The task is to find which of 11 crystals that contain niobium has a density of 8.190 g/cm³, give or take 0.300 g/cm³. Each candidate is calculated in turn with PBEsol, using VASP. We already know the mean atomic mass of all candidates. The table lists it.

```
candidate,mean atomic mass (u)
NaLi3Nb4O12 (R3),30.37
NbAg (NiAs type),100.39
NbW3 (Cmmm),161.11
NbCuPtRu (P4mm),113.15
Sr3Nb2SnO9 (P4/mmm),47.42
NbAlWC (P6_3mc),78.93
NbVB4 (Immm),31.18
Ta3NbO10 (Amm2),56.84
MgHf2Nb (Pmm2),118.55
NbB (rock salt),51.86
TaNb5C6 (P-6),59.80
```

Earlier results for crystals that contain niobium show that those with a higher mean atomic mass mostly have a higher density as well. This trend guides the choice among the candidates.

First in line is NbAlWC, with a result of 9.597 g/cm³. The result is above the target. Turning to a crystal with a lower mean atomic mass, we pick TaNb5C6 (59.80 u) and get 8.328 g/cm³. That result lies within the tolerance, which makes this crystal the one being sought. The search ends after two runs.